### Looking through crystals that contain nitrogen for a target shear modulus

Using PET-MAD-S 1.6 in UPET, we search 12 crystals that contain nitrogen for one with a shear modulus of 124.58 GPa, allowing a deviation of 4.00 GPa. Candidates are calculated one at a time. From earlier calculations, the candidates have the following values of formation energy.

| candidate | formation energy (eV/atom) |
|---|---|
| Ta2NbN3 (P-6) | -1.298 |
| ZrHf3CN3 (Pmm2) | -1.769 |
| Lu3InN4 (C2/c) | -1.590 |
| HfTiVN3 (P3m1) | -1.703 |
| YN (NiAs type) | -1.642 |
| Hf4TiC2N3 (R3m) | -1.631 |
| Al5GaIn2As5N3 (Pm) | -0.493 |
| TiMoN2 (Pnnm) | -1.164 |
| Ru3WN4 (P-3m1) | 0.258 |
| Ge2SnN4 (I-42d) | -0.004 |
| Sc3TiN4 (Pm-3m) | -2.147 |
| Zr2HfCN2 (I4/mmm) | -1.728 |

Earlier results for crystals that contain nitrogen show that those with a higher formation energy mostly have a lower shear modulus. We use this to guide the choice of the next candidate.

For Al5GaIn2As5N3, the first candidate, the calculated shear modulus is 47.82 GPa.

Since the result is below the target, we look for a lower formation energy. ZrHf3CN3, at -1.769 eV/atom, gives 148.59 GPa.

Drawing a straight line through the previous two points, the target should be near a formation energy of -1.465 eV/atom. The nearest remaining candidate is Lu3InN4, at -1.590 eV/atom, which gives 124.83 GPa.

This result meets the tolerance, so this crystal is the one we wanted.